### Finding the pressure at which CrB2 (P6/mmm) reaches a given Fermi velocity

For CrB2 (P6/mmm), the pressure is sought at which the Fermi velocity comes to 2.808 ×10⁵ m/s within 0.009 ×10⁵ m/s. The runs use PBE in Quantum ESPRESSO. Calculations are available only at the following settings: 0, 4, 8 and 16 GPa.

The first run, at 8 GPa, gives 2.895 ×10⁵ m/s. The result lies above the target, and one run cannot show which way to move. The run at 4 GPa gives 2.952 ×10⁵ m/s.

The last two runs, joined by a straight line, meet the target at about 14.1 GPa. The run at 16 GPa, the nearest available, gives 2.808 ×10⁵ m/s. The result meets the target of 2.808 ×10⁵ m/s within the tolerance, so no further run is needed. The search took three runs.